## Selecting from crystals that contain aluminium by minimum direct gap

There are 11 candidates, all of them crystals that contain aluminium. We want one with a minimum direct gap of 1.7 eV, accurate to 0.2 eV. The calculations use vdW-DF-C09, run in SIESTA. For each candidate, the mean nearest-neighbour distance is known from earlier work. We list them here.

| candidate | structure | mean nearest-neighbour distance (Å) |
|---|---|---|
| AlCuS2 | P6_3/mmc | 2.22 |
| ScAlIn2O6 | R3 | 2.00 |
| Al2TeSe | P6_3mc | 2.57 |
| YAlO3 | P6_3/mmc | 1.94 |
| Al2Se3 | P-3m1 | 2.53 |
| Al4SbAs3 | Amm2 | 2.50 |
| Al2O3 | R-3c | 1.87 |
| Al2GaB3N6 | Cm | 1.62 |
| LiAlO2 | R-3m | 1.98 |
| AlCuTe2 | I-42d | 2.61 |
| AlGaIn2S6 | P-6m2 | 2.45 |

Earlier results for crystals that contain aluminium show a trend. Those with a larger mean nearest-neighbour distance mostly have a smaller minimum direct gap. We use this to guide the choice. The search begins with Al2TeSe, which gives 1.3 eV. This is too low. So we choose a crystal with a smaller mean nearest-neighbour distance: Al4SbAs3, with 2.50 Å. It gives 0.8 eV. With Al4SbAs3, the search took a step backwards. The mean nearest-neighbour distance is evidently not the only influence. We keep searching. We are below the target. We therefore move to a smaller mean nearest-neighbour distance. The candidate AlGaIn2S6 has 2.45 Å and gives 0.2 eV. For AlGaIn2S6, the value went the wrong way. So the mean nearest-neighbour distance does not fully determine the outcome. The search goes on. We are below the target. We therefore move to a smaller mean nearest-neighbour distance. The candidate AlCuS2 has 2.22 Å and gives 1.6 eV. That is close enough to 1.7 eV. This crystal is our answer.